Worked example: the share of Ni replaced by Co at which In4Ni6AgPd (Pmm2) reaches a given lattice parameter a

At what share of Ni replaced by Co does the lattice parameter a of In4Ni6AgPd (Pmm2) reach 4.51 Å, to within 0.01 Å? We answer this with calculations using SevenNet-0 in SevenNet 0.13.0. The settings at which a run can be made are 0, 16.7, 50, 83.3 and 100 %, and none besides.

Starting at 83.3 %, the result is 4.47 Å. Since the result is too low and its trend is not yet known, a second calculation is carried out at 50 %, giving 4.41 Å.

This was a step in the wrong direction. A run at 100 %, on the other side, returns 4.51 Å. With 4.51 Å at 100 %, the target of 4.51 Å is met. In total three runs were needed.